## A crystal with a chosen band gap among crystals of space group Pm

I looked for a crystal with a band gap of 1.4 eV, within 0.1 eV, among 12 crystals of space group Pm, working through them one at a time with PBE+D3 in SIESTA.

Earlier calculations give the mean nearest-neighbour distance for every candidate, and I have collected these in the following table.

| candidate | mean nearest-neighbour distance (Å) |
|---|---|
| Sb4Se3SI4 | 2.8292 |
| Al8Te3Se3S2 | 2.4902 |
| MgZnO2 | 1.9868 |
| KNaH2O2 | 1.4680 |
| Ga4Sb2AsP | 2.4902 |
| Mg4TeS3 | 2.5017 |
| Cd3HgSeS3 | 2.5572 |
| Zn3HgS4 | 2.3660 |
| CsNaH2O2 | 1.5195 |
| Cd2Bi2BrClO4 | 2.3110 |
| Ga8Te3Se3S2 | 2.4939 |
| Sb4SeS3I4 | 2.7758 |

In earlier results for crystals of space group Pm, the ones with a larger mean nearest-neighbour distance mostly have a smaller band gap, so I picked candidates with that in mind. To begin with I took MgZnO2, which gave 1.9 eV. Being too high, the result pointed to a crystal with a larger mean nearest-neighbour distance. That was Cd2Bi2BrClO4, at 2.3110 Å, with a result of 2.8 eV. Cd2Bi2BrClO4 did not behave as the rule of thumb suggested and moved the result away from the target. Evidently the mean nearest-neighbour distance is not the whole story, and I kept going. To bring the value down, the next candidate needed a larger mean nearest-neighbour distance, so I took Sb4Se3SI4 (2.8292 Å), which gave 1.2 eV. From a straight line through the last two results I estimated a mean nearest-neighbour distance of about 2.7644 Å, and Sb4SeS3I4, at 2.7758 Å, was the closest one still untried. Its result was 1.3 eV. That makes this crystal the one being looked for, and the search stops here.